### Looking through single layers for a given electron affinity

This entry records a search among 9 single layers for an electron affinity of 5.44 eV, within 0.07 eV. I run PBEsol+SOC in GPAW for one candidate at a time. The crystal structures were relaxed beforehand with PBE, not with the method used here. Below is the band gap of each candidate, taken from earlier calculations.

<table>
<tr><th>candidate</th><th>band gap (eV)</th></tr>
<tr><td>MoSe2</td><td>1.3</td></tr>
<tr><td>ZrSe2</td><td>0.3</td></tr>
<tr><td>Zr2SeS3</td><td>0.7</td></tr>
<tr><td>ZrS2</td><td>1.1</td></tr>
<tr><td>ZrSeS</td><td>0.4</td></tr>
<tr><td>WSe2</td><td>1.2</td></tr>
<tr><td>HfTiSe2S2</td><td>0.0</td></tr>
<tr><td>Zr2Se3S</td><td>0.4</td></tr>
<tr><td>TeO2</td><td>2.4</td></tr>
</table>

The choice is guided by earlier results for single layers, where a larger band gap has mostly come with a smaller electron affinity.

The first run, on ZrSe2, gives 5.21 eV.

The result is too low. Next is HfTiSe2S2, whose band gap is smaller at 0.0 eV, and it gives 5.44 eV.

I stopped here, since this crystal fits the target of 5.44 eV.